## Picking one of the indium vacancies by its defect formation energy

Among 10 indium vacancies, one with a defect formation energy of 3.3 eV is wanted. Results within 0.1 eV count as a match. The defect formation energy comes from PBE calculations in VASP 6.6.1, done for one candidate after another.

For each candidate, the outward shift of the neighbours is already known from earlier work. The table shows these values.

```
candidate   crystal structure                                      defect  mean outward shift of neighbours (Å)
Sc3In2N5                 R-3m                In vacancy, cell of 29 atoms                                 0.125
In2AsP                  P-4m2                In vacancy, cell of 31 atoms                                -0.190
Al3In3P2N4               P3m1  In vacancy (site 2 of 3), cell of 35 atoms                                -0.405
AlInSbP                   R3m                In vacancy, cell of 27 atoms                                -0.127
In3AsP2                 I-4m2  In vacancy (next to 4 P), cell of 29 atoms                                -0.171
CrInH2O4                   Pm                In vacancy, cell of 31 atoms                                 0.131
In4Sb3As                P-43m                In vacancy, cell of 31 atoms                                -0.400
In6As5P                  P3m1  In vacancy (site 1 of 6), cell of 35 atoms                                -0.333
Al2InN3                    Cm  In vacancy (site 1 of 2), cell of 35 atoms                                 0.071
Y2InN3                   Immm                In vacancy, cell of 29 atoms                                 0.165
```

Earlier results for indium vacancies show a trend. Those with a larger outward shift of the neighbours mostly have a higher defect formation energy. We use this to guide the choice.

The first candidate is the In vacancy in In4Sb3As. Its defect formation energy comes out as 2.5 eV.

This is too low. The next choice is the In vacancy in In2AsP, which has a larger outward shift of the neighbours of -0.190 Å. Its result is 3.7 eV.

The last result is above the target. So I looked for a smaller outward shift of the neighbours. The In vacancy in In6As5P has an outward shift of the neighbours of -0.333 Å and gives 3.2 eV.

This crystal meets the target. No further candidates need to be checked.